**Finding the share of Sc replaced by In at which ScN (rock salt) reaches a chosen lattice parameter a**

In this example we ask at which share of Sc replaced by In the lattice parameter a of ScN (rock salt) reaches 4.6013 Å, within 0.0090 Å. We answer the question with calculations using PBEsol in VASP. The calculations can be carried out only at the following settings: 0, 33.3, 66.7 and 100 %.

To begin with, we try 33.3 %, and the result is 4.5363 Å. This is too low. Since a single run does not tell us in which direction to go, we make a second run at 100 %, which gives 4.6499 Å. Assuming a straight line through the two most recent points, we expect the target at about 71 %. The run at 66.7 %, the nearest available setting, gives 4.5985 Å. The value agrees with the target of 4.6013 Å within the tolerance, which concludes the search after three runs.